The question here is which of 15 crystals of space group C2/m has a formation energy of 0.4346 eV/atom, to within 0.1000 eV/atom. I calculated the formation energy of the candidates one after another with PW91, using SIESTA. The candidates and their known mean atomic masses are shown in the table below.

\begin{tabular}{lr}
\hline
candidate & mean atomic mass (u) \\
\hline
ScAlSb2O6 & 41.15 \\
Al2CoRh & 53.95 \\
Cu3AuSn4 & 107.81 \\
Ta2Br & 147.27 \\
Li2Al3AuO6 & 32.32 \\
ZrTaAlC3 & 55.86 \\
ZrHfMo4N6 & 61.46 \\
Al2NiRh & 53.89 \\
Ta2I & 162.93 \\
Sr3Zn6Sb2As4 & 79.89 \\
ZrHf5C6 & 87.98 \\
AlInO3 & 37.96 \\
Ba2SO5 & 48.34 \\
TiW4 & 156.65 \\
Al2PtRh & 87.99 \\
\hline
\end{tabular}

Within crystals of space group C2/m, earlier calculations show that the formation energy mostly rises together with the mean atomic mass, such that a higher mean atomic mass means a higher formation energy. The search followed this trend.

The search opened with TiW4, which yielded -0.0750 eV/atom.

Since the result is below the target, the next candidate was Ta2I, with a higher mean atomic mass of 162.93 u. This gave 0.4758 eV/atom.

This crystal is therefore the one I was looking for.